### Screening crystals of space group Cmcm by density

I am looking for a crystal among 8 crystals of space group Cmcm whose density is 5.4 g/cm³, within 0.2 g/cm³. Each candidate is calculated in turn with LDA in VASP 6.6.1.

For all candidates the mean atomic mass is known in advance:

| candidate | mean atomic mass (u) |
|---|---|
| ScGe | 58.8 |
| KHCO2 | 16.8 |
| ScSi | 36.5 |
| TiSi2 | 34.7 |
| ZrSi2 | 49.1 |
| Au | 197.0 |
| Ga | 69.7 |
| HfSi2 | 78.2 |

Among crystals of space group Cmcm, the mean atomic mass and the density have mostly risen together in earlier results: where the mean atomic mass is higher, the density is usually higher. The search uses this as a guide. First candidate: Au, with a density of 19.6 g/cm³. Since the value is too high, a lower mean atomic mass is needed. ZrSi2 has 49.1 u and gives 5.1 g/cm³. A straight line through the last two results puts the target at a mean atomic mass of about 52.2 u. Of those left, ScGe comes nearest (58.8 u). It gives 5.4 g/cm³. So this is the crystal that fits the target of 5.4 g/cm³. The search ends after three runs.